## Search over pressure for a target lattice parameter a of Rb3Na2Br5 (I4/mmm)

For Rb3Na2Br5 (I4/mmm), the pressure is varied until the lattice parameter a comes to 4.5979 Å, within 0.0200 Å. The calculations use SevenNet-l3i5 in SevenNet 0.13.0. The available settings are 0, 2, 4, 6 and 8 GPa, and runs at any other setting are not possible.

Starting at 0 GPa gives 4.7792 Å.

The search moves to 4 GPa, because the value is too high and pressure usually shortens the lattice parameters. At 4 GPa the result is 4.4768 Å.

The last two results, joined by a straight line, reach the target at about 2.4 GPa. At 2 GPa, the nearest available setting, the result is 4.5946 Å.

This matches the target within tolerance. Three runs in total.